We run FLEUR MaX-R8.1 with PBE at several values of the thickness of a film with (11-20) faces until the density of states near the Fermi level of Ir (hcp) lies within 0.01 states/eV per atom of 1.64 states/eV per atom. The setup permits runs at 4.1, 5.5, 6.9 and 8.3 Å. No intermediate or further settings enter the calculation.

Starting at 8.3 Å, we find 1.18 states/eV per atom. With the first setting at the edge of the range and its value too low, the search has only one direction to go. It proceeds to 6.9 Å, which gives 1.64 states/eV per atom. The result meets the target of 1.64 states/eV per atom within the tolerance, so the search stops here.